We seek the biaxial strain in the (0001) plane at which LiTaO3 (R3c) has a maximum zone-centre phonon frequency without LO shift of 891 cm⁻¹ (tolerance 1 cm⁻¹). The maximum zone-centre phonon frequency without LO shift is calculated with PBE, using VASP 6.6.1. Restrict the search to -2.4, -1.2, 0, +1.2 and +2.4 %, since these are the only settings at which runs can be carried out.

At 0 % the result is 886 cm⁻¹. The value is below the target. With a single run the direction is unknown, so we try +1.2 %, which gives 881 cm⁻¹. Linearly, the target would lie at about -1.2 %. The closest setting available is -1.2 %. It gives 891 cm⁻¹. The result agrees with the target of 891 cm⁻¹ within the tolerance, so no further runs are needed.